**Matching a target electron affinity within films with (100) faces**

The task is to find, among 14 films with (100) faces, one with an electron affinity of 2.456 eV ± 0.200 eV. The candidates are calculated one after another with SCAN in VASP. The structures were not relaxed with the method used here but were obtained earlier with r2SCAN. Earlier calculations give the following values of band gap for the candidates.

| candidate | crystal structure | film | band gap (eV) |
|---|---|---|---|
| Sr2TaGaO6(100) | I4/m | 11.1 Å | 3.7 |
| K2HBrO(100) | P2_1/m | 19.0 Å | 4.0 |
| Li2SO4(100) | P2_1/c | 8.1 Å | 6.6 |
| Al4GaSb5(100) | Imm2 | 4.4 Å | 1.6 |
| GeSiC2(100) | P-4m2 | 7.9 Å, H-capped | 2.4 |
| Cd2Sn3O8(100) | C2/m | 10.6 Å | 2.2 |
| Si3Sn(100) | P2/m | 22.8 Å, H-capped | 0.5 |
| Ba2SnPbO6(100) | I4/m | 11.8 Å | 0.5 |
| SiGe(100) | Ama2 | 9.8 Å, H-capped | 1.2 |
| In3SbAs2(100) | I-4m2 | 8.8 Å | 0.8 |
| RbAuI3(100) | C2/m | 11.7 Å | 0.9 |
| ZrSiSe(100) | P4/nmm | 7.2 Å | 0.2 |
| Ga2InSb3(100) | I-4m2 | 8.9 Å | 0.5 |
| HfO2(100) | Pca2_1 | 10.4 Å | 4.6 |

For films with (100) faces, earlier results suggest that a larger band gap usually comes with a smaller electron affinity, so the choice follows that trend. The search begins with Al4GaSb5(100), and the result is 3.720 eV. The value is too high. Moving to a larger band gap, we calculate Sr2TaGaO6(100), whose band gap is 3.7 eV, and obtain 2.425 eV. Since this value is within the tolerance of the target, the crystal is the one sought, found after two runs.